The aim is the strain along [001] under uniaxial stress at which Sr2ZnBi2 (Ibam) has a volume per atom of 35.178 Å³, within 0.030 Å³. Runs with SevenNet-l3i5 in SevenNet are used to find it. The available settings are limited to -1.2, 0, +1.2 and +2.4 %.

The search starts at +1.2 %, which gives 35.003 Å³.

So far the value was too low. The next setting, +2.4 %, lies on the side indicated by the fact that stretching a crystal usually gives it more volume. Its result was 35.181 Å³. The target of 35.178 Å³ is met within the tolerance, and the search is complete.